# Determination of the biaxial strain in the (001) plane at which ZrTiO4 (I-4m2) reaches a target density

Target: density of ZrTiO4 (I-4m2) equal to 4.319 g/cm³, tolerance 0.005 g/cm³. Variable: biaxial strain in the (001) plane. Method: PBE. Program: VASP. Runs are available only at the following settings: -1.6, -0.8, 0, +0.8 and +1.6 %.

The initial calculation at 0 % yields 4.278 g/cm³. The current result is too low. It is known that stretching a crystal usually lowers its density. Accordingly, -1.6 % is chosen next. Result: 4.322 g/cm³. This value lies within the tolerance around the target of 4.319 g/cm³, so the search stops here.